**Adjusting biaxial strain in the (0001) plane to reach a target density in MgZnO2 (P-6m2)**

We want the biaxial strain in the (0001) plane at which MgZnO2 (P-6m2) has a density of 4.46 g/cm³, to within 0.01 g/cm³. The runs below use PBEsol in VASP. Keep in mind that the calculations are available at -2, -1, 0, +1 and +2 % and at no other settings.

A first calculation at +2 % returns 4.41 g/cm³.

The current value is too low, and stretching a crystal usually lowers its density. This points to 0 % as the next setting. The run gives 4.51 g/cm³.

The last two runs suggest, by a straight line, a setting of about +1.0 %. At +1 %, the closest available, the result is 4.46 g/cm³.

That result is close enough to the target, and the search ends.